We search 15 crystals of space group R3m for one with an elastic constant C33 of 110.3 GPa within 10.0 GPa, calculating elastic constant C33 with PET-OMat-S in UPET 0.3.1 for one candidate at a time. For each candidate, the mean nearest-neighbour distance is available from earlier calculations and is given in the table below.

| candidate | mean nearest-neighbour distance (Å) |
|---|---|
| LiAlS2 | 2.2424 |
| YGaN2 | 2.0559 |
| NiCuTeSe | 2.5467 |
| BaSnS3 | 2.8712 |
| Zr3HfCN3 | 2.2826 |
| AlBBiAs | 2.2693 |
| Mg2AsI | 2.6332 |
| HfTi3CN3 | 2.1629 |
| AlCu2Pt | 2.5230 |
| Al2B3Sb5 | 2.3906 |
| ZrTiSiN | 2.2951 |
| Mn2CoPdSb2 | 2.5393 |
| GeSe | 2.6642 |
| HfTiC | 2.1766 |
| Ga5SbAs4 | 2.5058 |

Candidates are ordered using a trend found earlier for crystals of space group R3m, in which a larger mean nearest-neighbour distance mostly goes with a lower elastic constant C33.

The first candidate, Al2B3Sb5, gives an elastic constant C33 of 155.2 GPa.

Since the result is too high, the next candidate has a larger mean nearest-neighbour distance. Ga5SbAs4, with 2.5058 Å, gives 117.2 GPa.

This is the crystal that was sought, and the search ends.